**Selecting by static permittivity among crystals that contain carbon**

In this section I look among 11 crystals that contain carbon for one whose static permittivity is 3.4, to within 0.3. Each candidate was calculated in turn with PBE+D3(BJ), using VASP.

The table below gives the band gap for each candidate, as obtained in earlier calculations.

| candidate | structure | band gap (eV) |
|---|---|---|
| GeC | zinc blende | 1.641 |
| Si3GeC2O4 | C2 | 2.368 |
| SiGeCO2 | C222_1 | 2.124 |
| HC | P-3m1 | 3.752 |
| SiGe3C2O4 | C2 | 1.711 |
| Si2CO2 | I-4m2 | 2.693 |
| Be3CS | P3m1 | 1.484 |
| Ge2CO2 | I-4m2 | 1.425 |
| HgH4C4N2Cl2 | C2/m | 2.278 |
| SiC | zinc blende | 1.351 |
| GeSiC2 | P-6m2 | 1.336 |

Among crystals that contain carbon, a larger band gap has mostly gone together with a lower static permittivity in earlier results, and I let this guide my choice. The first candidate is SiGe3C2O4, with a static permittivity of 8.4. The result is above the target. Moving to a larger band gap, I took Si2CO2, at 2.693 eV, which gives 6.8. Since the value exceeds the target, the next candidate should have a larger band gap. I chose HC (3.752 eV) and obtained 3.5. With this, I have found the crystal sought. The search took three runs.